Which of the potassium vacancies has the wanted defect formation energy

The task is to find which of 12 potassium vacancies has a defect formation energy of 1.72 eV, within 0.10 eV. We calculate the defect formation energy for one candidate at a time with PBEsol in the unnamed plane-wave code.

We start from the outward shift of the neighbours of each candidate, which earlier calculations provide. The table shows the values.

\begin{tabular}{lrrr}
\hline
candidate & crystal structure & defect & mean outward shift of neighbours (Å) \\
\hline
K2NbSbO6 & Pmm2 & K vacancy, cell of 39 atoms & 0.039 \\
K2WO4 & C2/m & K vacancy (site 2 of 2), cell of 27 atoms & 0.096 \\
KLaZnH6 & P3m1 & K vacancy, cell of 53 atoms & -0.001 \\
KFe2As2 & I4/mmm & K vacancy, cell of 24 atoms & -0.027 \\
KHg2 & Imma & K vacancy, cell of 23 atoms & -0.043 \\
K3NbO8 & I-42m & K vacancy (12-fold site), cell of 23 atoms & 0.057 \\
KFeF3 & I4/mcm & K vacancy, cell of 29 atoms & 0.052 \\
KNbO3 & P4mm & K vacancy, cell of 29 atoms & 0.028 \\
KNi2Se2 & I4/mmm & K vacancy, cell of 24 atoms & -0.015 \\
K4ZnP2 & R-3m & K vacancy (10-fold site), +1\% biaxial strain in the (0001) plane, cell of 27 atoms & -0.123 \\
RbKAlAgF6 & F-43m & K vacancy, cell of 39 atoms & 0.123 \\
CsKTl2O2 & P-1 & K vacancy, cell of 35 atoms & 0.244 \\
\hline
\end{tabular}

Among potassium vacancies, a larger outward shift of the neighbours mostly goes with a higher defect formation energy, according to earlier results. That helps us decide which candidate to try.

For the K vacancy in KLaZnH6, the first crystal we try, the result is 2.02 eV. We are above the target. The next crystal, the K vacancy in KNi2Se2, has a smaller outward shift of the neighbours (-0.015 Å) and gives 1.73 eV. That matches the target within the tolerance, and the search ends with this crystal.